A target electron affinity among films that contain zinc

Among 16 films that contain zinc, I looked for one with an electron affinity of 1.96 eV, give or take 0.07 eV. Each candidate was calculated separately with PBE in Quantum ESPRESSO.

These are the band gap values from earlier calculations, one per candidate:

| candidate | crystal structure | film | band gap (eV) |
|---|---|---|---|
| MgZn4CdO6(010) | Cm | 15.1 Å | 1.17 |
| ZnSiN2(11-20) | P3m1 | 7.7 Å | 1.08 |
| ZnCd2Te3(11-20) | P3m1 | 9.2 Å | 1.45 |
| Mg5ZnO6(100) | C2/m | 19.2 Å | 3.13 |
| Mg2ZnHgTe4(11-20) | R3m | 6.9 Å | 1.58 |
| ZnP2O6(001) | C2/c | 4.7 Å | 2.75 |
| Zn4HgTeSe4(100) | Imm2 | 6.3 Å | 1.22 |
| ZnCdHgS3(010) | Cm | 6.1 Å | 1.53 |
| ZnCdSeS(11-20) | P3m1 | 4.1 Å | 2.48 |
| ZnSiAsP(11-20) | R3m | 7.8 Å | 0.15 |
| Zn3Te2S(100) | I-4m2 | 6.3 Å | 1.38 |
| Zn5Se3S2(100) | I-4m2 | 4.0 Å | 2.45 |
| ZnHg2SeS2(11-20) | P3m1 | 6.2 Å | 1.15 |
| Zn5Te2Se2S(11-20) | R3m | 6.2 Å | 1.83 |
| ZnHg4Se5(11-20) | R3m | 4.4 Å | 1.26 |
| Zn2Hg2SeS3(11-20) | P3m1 | 10.2 Å | 1.15 |

Earlier results for films that contain zinc show that a larger band gap mostly goes with a smaller electron affinity, so that's a useful guide for picking the next candidate. Starting with ZnHg4Se5(11-20), the calculated electron affinity is 4.22 eV. That's too high, so next is a crystal with a larger band gap: Mg5ZnO6(100), at 3.13 eV. It gives 1.93 eV. This crystal fits 1.96 eV, which means the search is over after two runs.